We want to find the share of Mo replaced by Ag at which MoP2 (Cmc2_1) has a lattice parameter c of 5.011 Å, give or take 0.006 Å. To get there we run HSE06 calculations in the unnamed code. The list of possible settings is short: 0, 8.33, 12.5 and 25 %. Nothing outside that list can be run.

At 0 %, our first calculation comes out at 4.960 Å. Since the first run sat at one end of the range and its value was already too low, there is only one direction left to go. So we move to 8.33 %, which gives 4.995 Å. If we draw a straight line through the last two points, it hits the target near 12.1 %. So we run at 12.5 %, the closest available setting, and get 5.009 Å. Close enough, so no further runs are needed.